For Al3Ir (P6_3/mmc), we searched for the biaxial strain in the (0001) plane yielding a density of 7.85 g/cm³ within 0.03 g/cm³, with each run calculated at the PBEsol level in the unnamed code. Runs can be carried out only at -4.5, -3, -1.5 and 0 %, with no intermediate settings.

The first run, at 0 %, gives 7.43 g/cm³.

With the current value too low, the choice of the next setting follows from the fact that stretching a crystal usually lowers its density. Accordingly, -1.5 % is calculated next and yields 7.63 g/cm³.

A straight line through the last two runs reaches the target at about -3.1 %. The nearest available setting is -3 %, which gives 7.83 g/cm³.

The value is within the tolerance, which ends the search.